The search looked for an electron affinity of 4.9 eV, within 0.1 eV, among 11 films that contain germanium. Each candidate was calculated in turn in GPAW 26.7.0 at the PBEsol level.

The mean nearest-neighbour distance of each candidate, known from earlier calculations, was as follows.

```
candidate         crystal structure                     film  mean nearest-neighbour distance (Å)
GeTe(100)                         –  12 Å, Ge at the surface                                2.748
Ge15As2N18(0001)                  –   8 Å, As at the surface                                1.847
Ca4SiGe(101)                 P4/mmm                   12.3 Å                                3.072
Pt2GeCO2(010)                    Pc                   10.8 Å                                1.657
Si2GeC(100)                  Pmn2_1                    8.2 Å                                1.997
Ge3SnTe4(010)                    Cm                    4.2 Å                                2.786
GeSnSeS(110)                 Pmc2_1                   14.6 Å                                2.496
Si3Ge2C(100)                   Imm2                    9.0 Å                                2.046
Ge3N4(0001)                       –    8 Å, N at the surface                                1.812
MgGeN2(11-20)                  R-3m                    5.9 Å                                1.946
Ge2SnSe3(010)                    Cm                    4.0 Å                                2.593
```

Among films that contain germanium, a larger mean nearest-neighbour distance had mostly gone with a smaller electron affinity in earlier results. The choice was guided by this.

For the first candidate, GeSnSeS(110), the result was 4.1 eV. The result was too low, so a crystal with a smaller mean nearest-neighbour distance was taken next: Si3Ge2C(100), whose mean nearest-neighbour distance is 2.046 Å. It gave 4.8 eV. Si3Ge2C(100) met the target with 4.8 eV, after two runs.